Searching crystals that contain sulfur for a chosen minimum direct gap

We have 12 crystals that contain sulfur. We want one whose minimum direct gap is 2.77 eV, give or take 0.09 eV. Candidates are calculated one by one with HSE06 in VASP. Before these calculations, each crystal structure had been relaxed with r2SCAN.

The known values of mean atomic mass for the candidates are as follows.

| candidate | structure | mean atomic mass (u) |
|---|---|---|
| AlCdSbS | R3m | 73 |
| Sc2Ge2Te3S2 | Cm | 76 |
| Cd2Ag4GeSnS8 | Pm | 69 |
| Ag2HgSnTe2S2 | Fmm2 | 107 |
| CuAgSb2S4 | Pmn2_1 | 68 |
| Ca3GeS | Pm-3m | 45 |
| Cu2HgSiS4 | I-42m | 61 |
| ZnCu2SiS4 | Pmn2_1 | 44 |
| ZnCd3SeS3 | Pm | 72 |
| HfTiPt2S8 | C2/m | 73 |
| MgAu2SiSe3S | Cm | 89 |
| Mg2SeS | R-3m | 40 |

Earlier results for crystals that contain sulfur show a pattern. Those with a higher mean atomic mass mostly have a smaller minimum direct gap. This guides our choice.

The first candidate is Ca3GeS. Its minimum direct gap comes out at 0.54 eV. The value falls short. We choose Mg2SeS next, since its mean atomic mass, 40 u, is lower. It gives 3.70 eV. A straight line through the last two results puts the target at a mean atomic mass of about 41 u. Of the candidates left, ZnCu2SiS4 comes nearest, at 44 u, and it gave 2.71 eV. That matches 2.77 eV. The search ends after three runs.